Searching crystals that contain silicon for a wanted formation energy

Goal: find a crystal among 13 crystals that contain silicon with a formation energy of -2.02 eV/atom ± 0.10 eV/atom. Each candidate gets its own SevenNet-0 run in SevenNet 0.13.0.

We already have the mean nearest-neighbour distance for all candidates from earlier calculations:

```
candidate   structure  mean nearest-neighbour distance (Å)
SiGeO4           Pmmm                                1.830
YFeSi          P4/nmm                                2.520
Co2SiGe        P2_1/m                                2.334
HfSi2SnO8        Fmm2                                1.725
ZrPtRuSi2       I-4m2                                2.494
ZnSiO3            R32                                1.854
SiGeSnPb         Pmm2                                2.669
HfTiSiGe           Pm                                2.577
ZrTa5Si3C3         Cm                                2.279
Si4Ge5Pb         Imm2                                2.454
CaNi4Si2Pb      P-6m2                                2.479
Si3SnO8            C2                                1.655
SiGe               Cm                                2.407
```

Past results on crystals that contain silicon point one way. A larger mean nearest-neighbour distance usually comes with a higher formation energy, and that helps decide what to try. HfTiSiGe goes first and comes out at -0.72 eV/atom. Too high. Going to a smaller mean nearest-neighbour distance, I picked Co2SiGe (2.334 Å), which gives -0.40 eV/atom. With Co2SiGe, the result moved off target despite its mean nearest-neighbour distance. The search goes on. To bring the value down, I pick HfSi2SnO8, with a smaller mean nearest-neighbour distance (1.725 Å), and get -2.55 eV/atom. The last two results, joined by a straight line, point to a mean nearest-neighbour distance of about 1.875 Å. Among the candidates left, ZnSiO3 is nearest, with 1.854 Å, and gives -2.05 eV/atom. This result fits, so this crystal is the answer and the search ends.